Problem: which of 10 crystals that contain selenium has a density of 4.09 g/cm³ within 0.10 g/cm³? The density is calculated one candidate at a time with PBEsol in VASP 6.6.1. The mean atomic mass of each candidate is already known and is listed below.

| candidate | structure | mean atomic mass (u) |
|---|---|---|
| Mg2SeS | P6_3mc | 40 |
| Mg3Zn3Se5S | P3m1 | 58 |
| Mg2Ag4GeSnSe8 | C2 | 81 |
| Hg4TeSe3 | P3m1 | 146 |
| MgHg3Se2S2 | R3m | 106 |
| Mg3CdSeS3 | Pmm2 | 45 |
| CoNiSe2 | R-3m | 69 |
| ScInSe3 | I-4m2 | 79 |
| Zn2HgSeS2 | Imm2 | 79 |
| Sn5Te2Se2S | Imm2 | 104 |

The choice is guided by earlier results for crystals that contain selenium, in which a higher mean atomic mass was mostly accompanied by a higher density. The first run, on Mg2SeS, yields 2.73 g/cm³. The value is below the target, which calls for a higher mean atomic mass. CoNiSe2, at 69 u, gives 6.71 g/cm³. A straight line through the last two results puts the target at a mean atomic mass of about 50 u. Of the crystals left, Mg3CdSeS3 comes nearest, with 45 u, and gives 3.13 g/cm³. A linear estimate gives about 51 u for the mean atomic mass required. Among the candidates not yet calculated, Mg3Zn3Se5S is closest at 58 u. Its result is 4.07 g/cm³. The tolerance is met, and this crystal is the one looked for. The search took four runs.